**Finding the thickness of a film with (10-10) faces at which BN (wurtzite) reaches a target electron affinity**

For BN (wurtzite), the thickness of a film with (10-10) faces is sought at which the electron affinity equals 2.047 eV to within 0.004 eV. The runs use HSE06 in VASP 6.6.1. Before these calculations, the structures were relaxed with PBE. Calculations can be done at 4.4, 6.6, 8.9 and 11.1 Å and at no other setting.

At 11.1 Å, the first run gives 2.056 eV. A value that is too high at the outermost setting leaves a single direction open. The search therefore continues with 6.6 Å and obtains 1.108 eV. With the target between the values at 6.6 Å and 11.1 Å, the setting 8.9 Å is chosen next. It gives 2.045 eV. This is within the tolerance, and the search ends.